### Biaxial strain in the (0001) plane as a handle on the mean nearest-neighbour distance of Zr2Hf2CN2 (R3m)

The goal is a mean nearest-neighbour distance of 2.272 Å, within 0.001 Å, for Zr2Hf2CN2 (R3m). The setting to adjust is the biaxial strain in the (0001) plane, and each run uses SevenNet-l3i5 in SevenNet. Runs can only be set up at the following settings: -0.75, 0, +0.75 and +1.5 %.

We start at 0 % and obtain 2.278 Å. So far the result is too high, and it is known that stretching a crystal usually moves its atoms apart. The search therefore continues with -0.75 % and obtains 2.272 Å. This result lies within the tolerance, and the search ends here.